The question is which pressure gives AgInTe2 (I-42d) a mean nearest-neighbour distance of 2.800 Å, with a tolerance of 0.002 Å. Runs with HSE06 in the unnamed code settle it. The calculations cover only the settings 0, 0.5, 1, 1.5 and 2 GPa.

At 0 GPa, the starting point, the calculation yields 2.811 Å. So far the value is too high. Given that pressure usually brings the atoms closer together, the search turns to 1 GPa, where the calculation yields 2.787 Å. From a linear estimate through the last two points, the target lies at about 0.46 GPa. At 0.5 GPa, the closest available setting, the calculation gives 2.799 Å. The value falls within the tolerance, which concludes the search.